Using Quantum ESPRESSO with PBEsol, we determined which biaxial strain in the (001) plane brings the density of states near the Fermi level of NbV2In (Ama2) to 1.293 states/eV per atom, allowing a deviation of 0.010 states/eV per atom. Structural relaxation had been carried out with PBE before the present calculations. Runs are available at -1.5, -0.75, 0, +0.75 and +1.5 % and at no other settings.

We began at +0.75 %, which yields 1.366 states/eV per atom. As the result lies above the target and one point alone does not show which way to proceed, we tried +1.5 % next, obtaining 1.445 states/eV per atom. From the last two runs, a linear estimate puts the target at approximately +0.06 %. At 0 %, the closest available setting, the value is 1.298 states/eV per atom. As this falls within the tolerance, the search stops, having taken three runs in total.